The question here is at which pressure the mean nearest-neighbour distance of GaInN2 (P4/mmm) reaches 2.2202 Å, within 0.0040 Å. I answered it with PBEsol calculations in Quantum ESPRESSO. I could run the calculations only at the following settings: 0, 5, 10 and 20 GPa.

The first run, at 0 GPa, gave 2.2307 Å.
The last result was too high, and because pressure usually brings the atoms closer together, the following run used 10 GPa. It returned 2.1973 Å.
According to a linear estimate, the target lies at about 3.1 GPa. The run at 5 GPa, as close to this as the settings allow, gave 2.2130 Å.
This search found no suitable setting. For the neighbouring settings 0 GPa and 5 GPa, the results lie on either side of 2.2202 Å, each outside the tolerance. I take 5 GPa, at 2.2130 Å, as the closest, and linear interpolation suggests about 3.0 GPa.

The table below collects each of these runs in chronological order.

<table>
<tr><th>pressure (GPa)</th><th>mean nearest-neighbour distance (Å)</th></tr>
<tr><td>0</td><td>2.2307</td></tr>
<tr><td>10</td><td>2.1973</td></tr>
<tr><td>5</td><td>2.2130</td></tr>
</table>